## Screening crystals that contain manganese for a wanted density

Out of 15 crystals that contain manganese, which one has a density of 4.674 g/cm³, to within 0.300 g/cm³? I calculated the candidates one by one with LDA in the unnamed plane-wave code.

The table below lists the mean atomic mass of each candidate, which is known in advance.

```json
[
  {"candidate": "MnFe3 (P-6m2)", "mean atomic mass (u)": 56},
  {"candidate": "MnZnNiRh (Pmmm)", "mean atomic mass (u)": 70},
  {"candidate": "La4Mn3Co5Ge4 (R3m)", "mean atomic mass (u)": 82},
  {"candidate": "MnNiS2 (Imma)", "mean atomic mass (u)": 44},
  {"candidate": "MnNiSi (P6_3/mmc)", "mean atomic mass (u)": 47},
  {"candidate": "MnFe5Co4 (P4/mmm)", "mean atomic mass (u)": 57},
  {"candidate": "MnFe2Ni5Pt4 (Pmm2)", "mean atomic mass (u)": 103},
  {"candidate": "Mn4Co3Pt (P4/mmm)", "mean atomic mass (u)": 74},
  {"candidate": "MnCoGe (P6_3/mmc)", "mean atomic mass (u)": 62},
  {"candidate": "RbVMnO6 (Imma)", "mean atomic mass (u)": 32},
  {"candidate": "MnSe (rock salt)", "mean atomic mass (u)": 67},
  {"candidate": "MnFe3 (P4/mmm)", "mean atomic mass (u)": 56},
  {"candidate": "Mn3Cr3Ir2 (P-6m2)", "mean atomic mass (u)": 88},
  {"candidate": "LiMn2O4 (spinel)", "mean atomic mass (u)": 26},
  {"candidate": "MnCd2NiO4 (P3m1)", "mean atomic mass (u)": 50}
]
```

To choose the next candidate, it helps that for crystals that contain manganese a higher mean atomic mass has mostly gone with a higher density in earlier results.

For the first calculation I took MnFe3 (P4/mmm). The result is 8.913 g/cm³. That is too high, so the next candidate should have a lower mean atomic mass: LiMn2O4, with 26 u. It gives 4.787 g/cm³. With this result the crystal counts as a match for 4.674 g/cm³, and no further candidates need to be checked.